Question: which of 9 crystals of two elements has a heat capacity at 300 K of 23.1 J/(K·mol of atoms), within 0.2 J/(K·mol of atoms)? We calculate the heat capacity at 300 K with PBE in Quantum ESPRESSO, one candidate at a time. Each candidate with its mean atomic mass, which we already have:

```
candidate     structure  mean atomic mass (u)
SrO           rock salt                  51.8
TaNb          CsCl type                 136.9
AlRh          CsCl type                  64.9
NaCl          rock salt                  29.2
PbTe          rock salt                 167.4
BN          zinc blende                  12.4
Li2S       antifluorite                  15.3
PbSe          rock salt                 143.1
Ta3Au             Fm-3m                 185.0
```

Among crystals of two elements, a higher mean atomic mass has mostly gone with a higher heat capacity at 300 K in earlier results, so the search uses that.

Starting with PbSe, we get a heat capacity at 300 K of 25.9 J/(K·mol of atoms). Too high. So next a crystal with a lower mean atomic mass: TaNb, whose mean atomic mass is 136.9 u. It gives 25.3 J/(K·mol of atoms). The result is above the target, so we move to a lower mean atomic mass. SrO has 51.8 u and gives 23.1 J/(K·mol of atoms). That matches the target of 23.1 J/(K·mol of atoms), so this crystal is the one, found after three runs.